Target: band gap of 0.377 eV (tolerance 0.090 eV). Candidates: 9 crystals of space group R3m. Method: PBEsol, Quantum ESPRESSO 7.5, one candidate per run. Earlier calculations give the following formation energy for each candidate.

```
candidate    formation energy (eV/atom)
AlCu2Ag2                         0.0192
GaBN2                           -0.6025
Al3AsSe3                        -0.0584
AlGa3SbP3                       -0.3061
Al3B2As2P3                      -0.1877
Ti2AlN                          -1.2883
InNO3                           -0.5676
Zn3Be2Se2S3                     -0.7885
Al2Ga2InSb5                     -0.0973
```

In earlier results for crystals of space group R3m, formation energy and band gap mostly move in opposite directions: a higher formation energy means a smaller band gap. This informs which candidate is tried. First calculated: AlCu2Ag2, with a band gap of 0.000 eV. Too low. Next candidate with a lower formation energy: Al2Ga2InSb5 (-0.0973 eV/atom), result 0.000 eV. The value is too low. Al3B2As2P3, whose formation energy is lower at -0.1877 eV/atom, is calculated next and gives 0.321 eV. The result matches 0.377 eV, so this crystal is the one sought. The search ends after three runs.